The question here is which thickness of a film with (10-10) faces gives NbW2 (CdI2 type) a work function of 4.188 eV, within 0.007 eV. We calculate the work function with r2SCAN, using VASP 6.6.1. We can only run the calculations at 3.9, 7.8, 11.7 and 15.6 Å.

At 11.7 Å, our first run yields 4.205 eV. We are above the target but cannot yet tell which way to go, so we run at 15.6 Å as well. This gives 4.187 eV. This lies within the tolerance of the target, so the search ends after two runs.